## Progress on matching a set elastic constant C33 among crystals of space group R-3 that contain oxygen

Our aim was to identify, among 11 crystals of space group R-3 that contain oxygen, a crystal with an elastic constant C33 of 273.47 GPa to within 9.00 GPa. Each candidate's elastic constant C33 was calculated in turn with rigid-ion Morse in LAMMPS 22 Jul 2025.

Previous calculations provide the mean nearest-neighbour distance for all candidates, which are summarised in the table that follows.

```
candidate     mean nearest-neighbour distance (Å)
ZnSiO3                                     1.7517
Ba2Zr2Ti3O12                               2.0148
ZnGeO3                                     1.8732
ScAlO3                                     1.8978
Li8GeO6                                    1.9489
ZnSnO3                                     2.0128
MgTiO3                                     1.9290
SiSn3O8                                    1.9234
Ba2Zr2Ge3O12                               1.9590
BaSnO3                                     2.1579
ZrZnO3                                     2.0658
```

Within crystals of space group R-3 that contain oxygen, earlier results show the mean nearest-neighbour distance and the elastic constant C33 moving in opposite directions for the most part, with a larger mean nearest-neighbour distance mostly meaning a lower elastic constant C33, and this informed the order of the search. The first candidate was ZrZnO3, whose elastic constant C33 came out as 214.66 GPa. With the value below the target, we moved to ZnSnO3, whose mean nearest-neighbour distance of 2.0128 Å is smaller, and found 232.06 GPa. From a linear estimate based on the last two results we expected the target near a mean nearest-neighbour distance of 1.8867 Å, so we took ScAlO3, the closest remaining candidate at 1.8978 Å, and obtained 400.02 GPa. Drawing a straight line through the two most recent results points to a mean nearest-neighbour distance of roughly 1.9844 Å. Among the candidates left, Ba2Zr2Ge3O12 lies closest, at 1.9590 Å, and its calculation returned 203.43 GPa. A linear estimate from the latest two points places the target at a mean nearest-neighbour distance of about 1.9372 Å, and MgTiO3, whose mean nearest-neighbour distance of 1.9290 Å is closest among those left, gave 267.64 GPa. The search therefore stopped with this crystal as the one being looked for.